We search 12 crystals that contain zirconium for one with a mean nearest-neighbour distance of 2.269 Å to within 0.020 Å, running PBEsol calculations in Quantum ESPRESSO 7.5 one candidate at a time. We already have the mean atomic mass for all candidates, as listed below.

```
candidate          mean atomic mass (u)
Zr8N5 (P-4m2)                        62
Zr3ZnCu2 (Fd-3m)                     78
ZrNi3 (P6_3/mmc)                     67
ZrSnSe4 (P-4m2)                      88
ZrTiO4 (P4/nbm)                      34
La2ZrZnO6 (Fm-3m)                    53
Zr3GaMo3Sn (R3)                      94
ZrPtSi (Pnma)                       105
ZrNb2N3 (P-3m1)                      53
Zr2InNiAu (Cmmm)                    111
Sr4ZrO6 (R-3c)                       49
ZrWMo2N4 (P2/m)                      65
```

Earlier results for crystals that contain zirconium show that those with a higher mean atomic mass mostly have a larger mean nearest-neighbour distance. We use this to guide the choice.

1. Our first calculation is for ZrNi3, and it gives a mean nearest-neighbour distance of 2.493 Å.
2. Too high. We move to Sr4ZrO6, whose mean atomic mass is lower at 49 u, and get 2.266 Å.

That meets the target of 2.269 Å, and this crystal is the one we were after.